Aim: find which of 13 crystals of space group Ima2 has a formation energy of −2.81 eV/atom, within 0.10 eV/atom. The formation energy is calculated with PBE in Quantum ESPRESSO, one candidate at a time.

Table: mean nearest-neighbour distance for each candidate, from earlier calculations.

```
candidate,mean nearest-neighbour distance (Å)
Ba2ZnBiP,2.927
SiO2,1.622
HfWSi,2.615
K2Zn3P2Br2,2.614
K2Zn3P2I2,2.691
TaWSi,2.568
FeCoB,2.132
SiGeO4,1.660
HfSiO4,1.731
K2Zn3P2Cl2,2.518
ZrTaSi,2.678
ZnCuO2,1.961
SnSiO4,1.731
```

Earlier data on crystals of space group Ima2: mean nearest-neighbour distance and formation energy mostly rise together. So a larger mean nearest-neighbour distance points to a higher formation energy. This guides the selection.

The search starts with K2Zn3P2Br2. Result: −0.75 eV/atom. Above the target. Next candidate: SiGeO4, with a smaller mean nearest-neighbour distance of 1.660 Å. Result: −2.15 eV/atom. This is too high. The next choice is SiO2, whose mean nearest-neighbour distance is smaller, at 1.622 Å. It gives −2.80 eV/atom. The result is within the tolerance. This crystal is the answer. The search took three runs.